Using r2SCAN in VASP 6.6.1, the strain along [010] under uniaxial stress is varied until the volume per atom of TiSiO4 (C2/m) lies within 0.010 Å³ of 9.954 Å³. The available settings were limited to -1.5, 0, +1.5 and +3 %.

The search begins at 0 %, with a result of 9.986 Å³.

With the value too high, the choice of the next setting follows from the fact that stretching a crystal usually gives it more volume. It is −1.5 %, with a result of 9.930 Å³. The search ends without a match. Settings −1.5 % and 0 % are neighbours and their results bracket 9.954 Å³, yet both fall outside the tolerance. Of the two, −1.5 % comes closest at 9.930 Å³. Linear interpolation puts the target at about −0.9 %.